Using SevenNet-0 in SevenNet 0.13.0, the transverse speed of sound of 14 crystals of space group R3m that contain nitrogen is calculated one at a time until one comes to 2.825 km/s, within 0.080 km/s. Below, each candidate is listed with its mean atomic mass, which was known beforehand.

| candidate | mean atomic mass (u) |
|---|---|
| ZnSiN2 | 30.4 |
| Al4InN5 | 29.3 |
| ZrVCN | 42.0 |
| SiGe4SnN8 | 39.2 |
| AlB4Sb4N | 57.1 |
| Hf2Ti2TaN5 | 70.4 |
| Hf2Ti2MoN5 | 61.9 |
| Sc4InN5 | 36.5 |
| TiMoN | 52.6 |
| Al5SbP2N2 | 34.7 |
| Ga5SbP2N2 | 56.0 |
| ZrHf2TiN4 | 69.0 |
| TiNb3CN3 | 47.6 |
| YSc3InN5 | 40.9 |

What helps here is that, for crystals of space group R3m that contain nitrogen, earlier results show a higher mean atomic mass mostly going with a lower transverse speed of sound. I picked candidates on that basis. The first calculation, for ZnSiN2, gave 4.071 km/s. Too high, so the search moved to a higher mean atomic mass. The next candidate, TiMoN with 52.6 u, gave 3.937 km/s. That is too high, so the next candidate has a higher mean atomic mass: ZrHf2TiN4, with 69.0 u. It gave 3.175 km/s. The value is too high, so the next choice was Hf2Ti2TaN5, whose mean atomic mass is higher at 70.4 u. It came out at 2.860 km/s. That matches the target of 2.825 km/s within the tolerance, so this is the crystal I was looking for. It took four runs to find it.